The aim is to establish, by r2SCAN calculations in GPAW 26.7.0, the pressure at which the volume per atom of HfTa2SiC2 (P-3m1) equals 13.23 Å³ to within 0.03 Å³. For this study, calculations are possible at 0, 2.5, 5 and 10 GPa and at no other setting.

Starting at 0 GPa, the value obtained is 13.53 Å³. It is known that pressure lowers the volume per atom. As the present value is too high, the next run uses 5 GPa, which returns 13.23 Å³. The result is within tolerance of the target of 13.23 Å³, and the search closes here.